This section follows a search for the biaxial strain in the (0001) plane that brings the mean nearest-neighbour distance of Ta2N (P-31m) to 2.1132 Å, with a tolerance of 0.0010 Å, based on LDA runs in the unnamed code. Runs are available at -1.5, -0.75, 0, +0.75 and +1.5 % and at no other settings, which means the setting in question can only be one of these.

Starting at -0.75 %, the calculation gives 2.1190 Å. It is known that stretching a crystal usually moves its atoms apart. With the current value too high, this pointed the search toward -1.5 %, and the run there gave 2.1135 Å. This lies within the tolerance, so the search ends here after two runs.